### Screening crystals that contain sulfur for a target minimum direct gap

The task is to find, among 15 crystals that contain sulfur, a crystal whose minimum direct gap is 2.01 eV to within 0.08 eV. The minimum direct gap is computed with MS2 in GPAW 26.7.0, one crystal after another. We did not relax the structures again, since they had already been relaxed with PBE. For each candidate we already have the mean atomic mass, which is shown here.

| candidate | structure | mean atomic mass (u) |
|---|---|---|
| TaSbS8 | P422 | 56 |
| Y2MgS4 | P-6m2 | 47 |
| Zn2TeS | P3m1 | 73 |
| NaLi4Ag3S4 | P-43m | 42 |
| ZnCdSeS | Pmm2 | 72 |
| Mg2ZnS3 | Immm | 35 |
| B2TeS2 | I4_1md | 43 |
| GaIn3S6 | R3 | 61 |
| LiGaS2 | I-42d | 35 |
| Pb8Te3Se3S2 | Pm | 146 |
| Mg3TeSeS | P3m1 | 52 |
| MgCd2SeS2 | P3m1 | 65 |
| Zn4SeS3 | P3m1 | 55 |
| CuInS2 | R3m | 61 |
| Mg3Zn2CdS6 | P3m1 | 42 |

For crystals that contain sulfur, earlier results suggest a simple rule: a higher mean atomic mass usually means a smaller minimum direct gap. We let this rule steer the search.

The first calculation, for Mg3Zn2CdS6, gives 2.30 eV. The value exceeds the target, so Mg3TeSeS, with a higher mean atomic mass of 52 u, comes next and gives 2.03 eV. We have found the crystal we were looking for, after two runs.